A search of crystals that contain vanadium by longitudinal speed of sound

I used PBEsol in the unnamed plane-wave code to find which of 9 crystals that contain vanadium reaches a longitudinal speed of sound of 9.1 km/s. The tolerance was 0.1 km/s, and each run covered one candidate.

The volume per atom of every candidate is already known from earlier calculations. I have listed them below.

```
candidate  structure  volume per atom (Å³)
VMoN2           P312                 9.117
NbVO4         Pmn2_1                11.797
VMoC2           R-3m                 9.453
ZrTiV2O8          P1                10.354
V2NiS4          C2/m                14.039
Ta2VC3         P-3m1                10.251
TaV2MoC4        C2/m                 9.684
ZrTaV4         F-43m                15.230
HfNbV2N4      P4/mmm                 9.898
```

Among crystals that contain vanadium, a larger volume per atom mostly goes with a lower longitudinal speed of sound. That is what earlier results show. It guided my choice here. I started with HfNbV2N4, which gives 7.4 km/s. The result is below the target. I moved to a crystal with a smaller volume per atom, VMoN2 with 9.117 Å³. It comes out at 9.2 km/s. So this is the crystal that meets 9.1 km/s.